The aim is to find, among 13 crystals of four elements, one with a formation energy of -1.8105 eV/atom, give or take 0.1000 eV/atom. Candidates are calculated one by one with MACE-MPA-0 in MACE 0.3.16.

Each candidate's mean nearest-neighbour distance is available from earlier work, summarised here:

| candidate | mean nearest-neighbour distance (Å) |
|---|---|
| Ti3Pt3Si2Ge (P-6) | 2.507 |
| SrZrTi2O6 (P4/mmm) | 2.087 |
| GaCuTeSe (P4/mmm) | 2.723 |
| Mn2NiPdSb2 (R3m) | 2.581 |
| La2YAlO6 (P-6m2) | 2.127 |
| Ti4Ni3Si3Ge2 (C2) | 2.463 |
| Cu2AgAuSn2 (P4/mmm) | 2.734 |
| ZrHfTi4N6 (C2) | 2.140 |
| La2CoPdSi4 (Amm2) | 2.551 |
| GaTlTeSe (P4/mbm) | 2.733 |
| ZnSnPb4Te6 (P-3m1) | 3.166 |
| FeCo2Ni4Ag (Pmm2) | 2.508 |
| TiRuWN3 (Pm) | 2.044 |

Earlier results for crystals of four elements show that those with a larger mean nearest-neighbour distance mostly have a higher formation energy, which helps guide the choice.

We start with Cu2AgAuSn2. Its formation energy comes out at -0.0201 eV/atom.

Above target. Next is ZrHfTi4N6, chosen for its smaller mean nearest-neighbour distance (2.140 Å), and it gives -1.7420 eV/atom.

This crystal fits the target, and the search ends here.